Which of the crystals of space group P3m1 meets a target net spin moment per atom

This search looks for a net spin moment per atom of 0.42 μB, within 0.04 μB, among 10 crystals of space group P3m1, calculating one candidate at a time with PBEsol in the unnamed code. From earlier calculations, the candidates have the following mean nearest-neighbour distances:

\begin{tabular}{lr}
\hline
candidate & mean nearest-neighbour distance (Å) \\
\hline
Sr3ZrHfRuO9 & 2.1646 \\
Co3Ni4Sn4 & 2.4764 \\
Co9Cu5 & 2.4330 \\
Cr5P4I4 & 2.4487 \\
TiMo3CN3 & 2.1322 \\
MnFeCo & 2.3994 \\
CoCu2Ag & 2.5241 \\
GaCuO2 & 1.8974 \\
Zn5CuO6 & 1.9580 \\
MnFe3Co10 & 2.4247 \\
\hline
\end{tabular}

Among crystals of space group P3m1, earlier results link a larger mean nearest-neighbour distance to a larger net spin moment per atom in most cases. The search uses this. Candidate one is Sr3ZrHfRuO9, at 0.13 μB. A larger mean nearest-neighbour distance should raise the result, so MnFeCo (2.3994 Å) follows and gives 0.05 μB. The value of MnFeCo went the wrong way, so the mean nearest-neighbour distance does not settle the result on its own. The search continues. A larger mean nearest-neighbour distance should raise the result, so CoCu2Ag (2.5241 Å) follows and gives 0.42 μB. The search ends here. This crystal meets the target of 0.42 μB.